The thickness of a film with (10-10) faces giving an electron affinity of 4.401 eV ± 0.040 eV for CdSe (wurtzite) is sought. Runs are made with PBE in GPAW 26.7.0. The available settings are limited to 3.8, 7.6, 11.4 and 15.2 Å.

The first run is made at 15.2 Å. Result: 4.703 eV. 11.4 Å was chosen next, because the first run, made at one end of the range, had given a value that was too high and left settings on only one side. It gave 4.580 eV. Since the last step fell short, the setting is moved on to 3.8 Å, which gives 3.952 eV. The target lies between the results at 3.8 Å and 11.4 Å, so 7.6 Å is taken next. It gives 4.402 eV. This is within the tolerance, and the search ends.